Using VASP 6.6.1 with AM05, the mean nearest-neighbour distance is calculated for one of 13 crystals that contain magnesium after another, until one comes within 0.04 Å of 2.18 Å. Below is the mean atomic mass of each candidate, known beforehand.

```
candidate	mean atomic mass (u)
Ba2MgWS6 (Fm-3m)	68
MgZnSe2 (Imma)	62
MgHgSe2 (P3m1)	96
Mg2ZrTiO6 (P4/mmm)	28
Mg3CdO4 (Pm-3m)	31
Mg4TeSe2S (Pm)	52
BaMgGa (P4/nmm)	77
MgZnHgTe3 (Imm2)	112
Mg2Pb (antifluorite)	85
YMgAuPb (F-43m)	129
MgInSb (half-Heusler)	87
MgIn2 (Cmmm)	85
YMg (CsCl type)	57
```

Earlier results for crystals that contain magnesium show that those with a higher mean atomic mass mostly have a larger mean nearest-neighbour distance, which helps guide the choice. The search starts with Mg2ZrTiO6, which gives 2.10 Å. Since the result is below the target, a crystal with a higher mean atomic mass comes next. Mg3CdO4, at 31 u, gives 2.20 Å. So this is the crystal in question, and the search stops after two runs.